### Finding the right biaxial strain in the (010) plane for the volume per atom of SrCaTi2O6 (Cmcm)

Our aim was to tune the biaxial strain in the (010) plane until the volume per atom of SrCaTi2O6 (Cmcm) came within 0.01 Å³ of 11.25 Å³. All runs were done in UPET 0.3.1 with PET-MAD-S 1.6. Only the settings -2.25, -1.5, -0.75 and 0 % were possible for the runs.

We started at -0.75 % and got 11.43 Å³.

Our current value is too high. From physics we expect that stretching a crystal usually gives it more volume. Following that, we chose -2.25 %, and it gave 11.25 Å³.

That is within the tolerance, so the search stops here.